Out of 11 crystals with the spinel structure, one with a mean nearest-neighbour distance of 2.69 Å is sought, within 0.03 Å. Each candidate is calculated in turn with revTPSS in VASP.

For each candidate, the mean atomic mass is already available:

| candidate | mean atomic mass (u) |
|---|---|
| In2CdS4 | 67.18 |
| Mg2GeO4 | 26.46 |
| FeNi2O4 | 33.89 |
| Ga2FeO4 | 37.04 |
| Cr2FeO4 | 31.98 |
| Mg2SnO4 | 33.05 |
| Mn2FeO4 | 32.82 |
| La2CdS4 | 74.07 |
| Mg2SiO4 | 20.10 |
| Sc2CdS4 | 47.22 |
| Y2CdS4 | 59.78 |

Earlier results for crystals with the spinel structure show that those with a higher mean atomic mass mostly have a larger mean nearest-neighbour distance. This guides the choice of the next candidate.

Ga2FeO4 is calculated first. The result is 2.00 Å.

Too low. The search moves to a higher mean atomic mass and takes La2CdS4 (74.07 u). Its result is 2.70 Å.

This is the crystal the search was aiming for.